Target: a band gap of 0.618 eV for WMo3Se3S5 (P3m1), to within 0.005 eV, by varying the biaxial strain in the (0001) plane. Calculations were done with vdW-DF-C09 in SIESTA 5.4.2. Before the calculations, the structures were relaxed using PBE+D3(BJ). Calculations can only be run at the following settings: -1.6, -0.8, 0, +0.8 and +1.6 %.

Starting at 0 %, we obtain 0.596 eV.

The value lies below the target, so a second point at +0.8 % was calculated to fix the direction. It gives 0.578 eV.

The last two points, joined by a straight line, meet the target at about -0.98 %. We used -0.8 %, the nearest setting, which gives 0.617 eV.

This is close enough to 0.618 eV, and the search ends after three runs.